Among 10 crystals of four elements, one with a density of 4.552 g/cm³ is sought. The tolerance is 0.100 g/cm³. Candidates are calculated one after the other with LDA in GPAW.

Each candidate's mean atomic mass is given in the following table.

```
candidate	structure	mean atomic mass (u)
AlGa2AsP2	I-4m2	51
Al3BP2N2	P-4m2	23
Ge4Te2SeS	C2/m	82
SiGeSe2S2	C2	54
AlIn2AsP2	I-4m2	66
ZnBeTeSe	P3m1	70
YTaGe2O8	I-4	45
MoTeSe2C2	P2/m	68
CoCuAuSn	P3m1	110
Al3GaSb3As	R3m	74
```

Earlier results cover crystals of four elements. In them, a higher density usually accompanies a higher mean atomic mass. That trend guides which candidate comes next.

A first calculation for AlGa2AsP2 gives 4.035 g/cm³.

That is too low. The next candidate has a higher mean atomic mass. It is AlIn2AsP2, with a mean atomic mass of 66 u. It gives 4.583 g/cm³.

This crystal is the one sought. The search ends.